### The maximum zone-centre phonon frequency without LO shift across crystals of four elements and how to hit a target

To find which of 11 crystals of four elements has a maximum zone-centre phonon frequency without LO shift of 727.08 cm⁻¹ within 20.00 cm⁻¹, we run PBE calculations in the unnamed code, one candidate at a time.

Earlier calculations give the bulk modulus of each candidate, as listed below.

```json
[
  {"candidate": "Na3WMo2O6 (C2/m)", "bulk modulus (GPa)": 148.8},
  {"candidate": "YSc2GaN4 (R3m)", "bulk modulus (GPa)": 184.1},
  {"candidate": "Si3Ge2SnC2 (P3m1)", "bulk modulus (GPa)": 92.3},
  {"candidate": "Sr2TiPbO6 (P4/mmm)", "bulk modulus (GPa)": 133.4},
  {"candidate": "BaSrPb2O6 (P4/mmm)", "bulk modulus (GPa)": 100.7},
  {"candidate": "Mg2ZrSiO6 (R3)", "bulk modulus (GPa)": 149.7},
  {"candidate": "Al3GaIn2P6 (P3m1)", "bulk modulus (GPa)": 72.5},
  {"candidate": "K2NaAlAs2 (Ibam)", "bulk modulus (GPa)": 21.7},
  {"candidate": "CaTiTeO2 (P3m1)", "bulk modulus (GPa)": 84.3},
  {"candidate": "MgPb2Te2Se (P-3m1)", "bulk modulus (GPa)": 43.8},
  {"candidate": "KScTi2O6 (Fm-3m)", "bulk modulus (GPa)": 178.3}
]
```

Earlier work on crystals of four elements suggests a helpful rule for them: where the bulk modulus is higher, the maximum zone-centre phonon frequency without LO shift is mostly higher as well. This guides the choice. Our first calculation, for CaTiTeO2, yields 549.38 cm⁻¹. The last result is too low, which points to a crystal with a higher bulk modulus. For Sr2TiPbO6, with 133.4 GPa, we get 726.81 cm⁻¹. That settles it: this is the crystal the search set out to find.